We used UPET 0.3.1 with PET-OMAD-S to work out which share of S replaced by Se gave ZnHgSnS4 (I-4) a mean nearest-neighbour distance of 2.3877 Å, allowing 0.0060 Å either way. Only the settings 0, 25, 50, 75 and 100 % are admissible for the calculations.

We started at 0 % and got 2.3716 Å. That first run, at the outermost setting, gave a value that was too low. Nothing lay past it, so we went the other way to 50 %, and the result was 2.4104 Å. Going by a straight line through the two latest results, the target sat at roughly 21 %. The closest setting on offer was 25 %, which came out at 2.3880 Å. That was within the tolerance, so we stopped there.